### Choosing the biaxial strain in the (100) plane that gives ZrHfTi2Si8 (Pm) its target density

The density of ZrHfTi2Si8 (Pm) is to be brought to 5.42 g/cm³, within 0.01 g/cm³, by choosing the biaxial strain in the (100) plane. Each run is an r2SCAN calculation in VASP. Calculations can only be run at the following settings: -1.6, -0.8, 0, +0.8 and +1.6 %.

Run 1 at 0 %: 5.30 g/cm³.

The current result is too low. Given that stretching a crystal usually lowers its density, -1.6 % is the sensible next choice, and it yields 5.42 g/cm³.

That is close enough to the target, so we stop here.